This search aims to find the uniaxial strain along x at which Re (hcp) attains a pressure of 10.1 GPa, to within 0.9 GPa, using PBEsol calculations in the unnamed code. Only the settings -3, -2.5, -2, -1.5, -1, -0.5, +0.5, +1, +1.5, +2, +2.5 and +3 % were available for the calculations, and any answer must be drawn from them.

We begin at +1 %, which yields -3.8 GPa. The value so far was too low. Because stretching a crystal lowers the pressure in it, the next run used -1 %, which gave 4.0 GPa. From the last two runs, a linear estimate puts the target at roughly -2.56 %. At -2.5 %, the closest setting available, the result is 10.6 GPa. The result falls within the tolerance, which ends the search after three runs.